Which pressure puts the volume per atom of Zn3Al2Ge3N8 (Cmm2) at 11.40 Å³, within 0.02 Å³? Calculations with SevenNet-0 in SevenNet 0.13.0 settle it. Runs are only available at 0, 2.5, 5 and 7.5 GPa.

I started at 0 GPa and got 11.72 Å³. Pressure lowers the volume per atom. With the current value too high, that points to 2.5 GPa, and the run there gives 11.55 Å³. Drawing a straight line through the last two results gives about 4.7 GPa. At 5 GPa, the closest setting, the result is 11.39 Å³. This is within the tolerance, and the search is done.

The runs described above, in order:

| pressure (GPa) | volume per atom (Å³) |
|---|---|
| 0 | 11.72 |
| 2.5 | 11.55 |
| 5 | 11.39 |